### Si (R-3): setting the strain normal to the plane by changing the biaxial strain in the (0001) plane

At which biaxial strain in the (0001) plane does the strain normal to the plane of Si (R-3) reach 0.6 %, within 0.1 %? Calculations with PBE in Quantum ESPRESSO 7.5 answer this. Only the values -2, -1, +1 and +2 % can be sampled in the calculations.

The first run, at +2 %, gives −1.0 %.

The value so far is too low. We know that a crystal that is stretched in a plane usually gets thinner across it. The next run therefore used −1 %. It gave 0.6 %.

The result is within the tolerance, so the search stops. In total we made two runs.